Calculations with PBEsol in the unnamed plane-wave code were used to determine the biaxial strain in the plane normal to [001] at which AlSb (zinc blende) attains a shortest interatomic distance of 2.637 Å, within 0.004 Å. Only the settings -4.27, -2.16, -1.51, 0 and +2.75 % are accessible in the present set of runs.

The first run, at 0 %, gives 2.666 Å.

At this stage the result was too high. It is known that stretching a crystal usually moves its atoms apart, so −2.16 % was chosen next, giving 2.647 Å.

The linear estimate from the last two runs is about −3.30 %. Choosing the nearest setting, −4.27 %, gives 2.629 Å.

Linear interpolation between the results for the adjacent settings −4.27 % and −2.16 % reaches the target of 2.637 Å at about −3.33 %, but no available setting lies there. Both results fall outside the tolerance, and the closer one, 2.629 Å, belongs to −4.27 %.